The aim is to identify, among 12 crystals of two elements, one with a bulk modulus of 373.67 GPa within 8.00 GPa. The candidates are calculated one after the other with PBEsol in VASP.

Values of the volume per atom are available from earlier calculations for all candidates and are summarised in the following table.

\begin{tabular}{lrr}
\hline
candidate & structure & volume per atom (Å³) \\
\hline
TaAl3 & P4/mmm & 16.4 \\
NbCu & CsCl type & 14.7 \\
CaPt2 & cubic Laves & 18.3 \\
FeSe2 & Pnnm & 15.9 \\
AlP & rock salt & 16.0 \\
NbSi2 & P6\_422 & 14.4 \\
Ta2Mo3 & I4/mmm & 16.1 \\
LiPt2 & cubic Laves & 16.5 \\
MgS & R3m & 22.5 \\
IrRu & P4/mmm & 13.7 \\
BaAl4 & I4/mmm & 23.0 \\
PtSe2 & Pa-3 & 19.3 \\
\hline
\end{tabular}

Among crystals of two elements, earlier results indicate that the bulk modulus is mostly lower where the volume per atom is larger. The candidates are selected with this in mind.

For the first candidate, NbSi2, the calculation gives 187.79 GPa.

Since the value falls short of the target, a candidate with a smaller volume per atom is chosen, namely IrRu (13.7 Å³). The calculation yields 372.19 GPa.

Since this value lies within the tolerance, the crystal is identified as the one that was sought, two runs having been made in all.